Which of 9 crystals of space group Amm2 that contain oxygen has a lattice parameter c of 5.8585 Å within 0.0080 Å? Lattice parameter c is calculated one candidate at a time with TPSS in VASP. Candidates and their known mean atomic mass:

```
candidate   mean atomic mass (u)
ScTaPb2O6                  73.63
ScTaSn2O6                  55.93
BaCaTi2O6                  36.91
Ba3Ti2SnO9                 51.36
ScPb2BiO6                  76.43
BaCaZr2O6                  45.59
BaCaHf2O6                  63.04
ScNbPb2O6                  64.83
BaCaSn2O6                  51.08
```

In earlier results for crystals of space group Amm2 that contain oxygen, mean atomic masses and lattice parameters c mostly rise together: a higher mean atomic mass usually means a larger lattice parameter c. This guides the choice. Candidate 1 is ScNbPb2O6, with a lattice parameter c of 5.9347 Å. Above the target, so a lower mean atomic mass is tried next. ScTaSn2O6, at 55.93 u, gives 5.8900 Å. A straight line through the last two results puts the target at a mean atomic mass of about 49.66 u. Nearest among those left is BaCaSn2O6 (51.08 u), giving 5.8578 Å. This crystal is the one looked for, and the search ends here.